# Finding the biaxial strain in the (001) plane that gives Ba2NbInO6 (P4/mmm) the wanted maximum zone-centre phonon frequency without LO shift

Which biaxial strain in the (001) plane gives Ba2NbInO6 (P4/mmm) a maximum zone-centre phonon frequency without LO shift of 760 cm⁻¹, within 2 cm⁻¹? Calculations with PBEsol in the unnamed code settle this. We pick the answer from 0, +1, +2 and +3 %, because those are the only settings we can run.

Starting at 0 %, we obtain 736 cm⁻¹.

We begin at the edge of the range and get a value that is too low. This leaves one direction open, so we continue with +1 % and obtain 748 cm⁻¹.

A straight line through the last two runs reaches the target at about +2.0 %. The nearest available setting is +2 %, which gives 760 cm⁻¹.

This lies within the tolerance, so the search stops here after three runs.